The question is which of 13 crystals that contain cobalt has a density of 9.9 g/cm³ to within 0.3 g/cm³. The density is obtained candidate by candidate from EAM calculations in LAMMPS. The following list gives the known mean atomic mass for all candidates.

```
candidate    structure  mean atomic mass (u)
Fe7Co             C2/m                 56.23
CoCu             P-3m1                 61.24
CoCu4             I4/m                 62.62
Co3Ni2Pt3         Pmm2                109.93
CoPd              P3m1                 82.68
Co3Pt2           P-3m1                113.39
FeCo3Ni4          P2/m                 58.43
Ta8Co3Ni          P422                140.26
FeCoNiPt            Pm                 92.14
Fe7Co            Fm-3m                 56.23
Ti3Co4          I4/mmm                 54.19
Fe3CoNi5Pt3       Pmm2                 92.10
Co3Cu3Pt2         P4mm                 94.70
```

Among crystals that contain cobalt, a higher mean atomic mass has mostly gone together with a higher density in earlier results. This trend, which we apply only within crystals that contain cobalt, guides our choice. We start with FeCoNiPt and obtain a density of 13.0 g/cm³. The result is too high, so we pick CoCu4, which has a lower mean atomic mass of 62.62 u. Its calculation gives 8.9 g/cm³. Since the result is below the target, we turn to a crystal with a higher mean atomic mass, namely CoPd (82.68 u). It gives 10.4 g/cm³. After three runs, the search stops without finding the crystal it was meant to find. The rule behind the search and the values obtained so far place the wanted mean atomic mass between 62.62 u and 82.68 u, but no remaining candidate has a mean atomic mass in that range. Of the crystals computed, CoPd came closest, with 10.4 g/cm³.